Here we search among 13 crystals that contain potassium for an elastic constant C33 of 232.61 GPa. A result within 8.00 GPa counts as a match. We calculate the candidates one after another with PET-MAD-S 1.6 in UPET 0.3.1.

Earlier calculations give us the mean nearest-neighbour distance of every candidate. These values are collected in the following table.

```
candidate	structure	mean nearest-neighbour distance (Å)
KTlI2	P-3m1	3.534
KWN2F	P4/mmm	2.163
KSnP	P6_3mc	2.832
KBa6Sc	P-6m2	4.194
KTlBr2	P-3m1	3.318
K2PtSi2	P-3m1	2.659
KNaPbN2	P-4m2	2.432
KTlCl2	P-3m1	3.166
KInBr2	P-3m1	3.306
KLiPbN2	P-4m2	2.333
KSn2As2	R-3m	2.825
K2ZnCdP2	P-6m2	2.789
KHfPBr2	P-6m2	2.727
```

Let us use what is already known about crystals that contain potassium. For these crystals, earlier results show that a larger mean nearest-neighbour distance mostly comes with a lower elastic constant C33, and this helps us decide which candidate to try.

To begin, we calculate KLiPbN2 and obtain an elastic constant C33 of 76.00 GPa.

Too low, so next comes KWN2F with a smaller mean nearest-neighbour distance of 2.163 Å, giving 232.99 GPa.

We can stop here: this crystal meets the target of 232.61 GPa.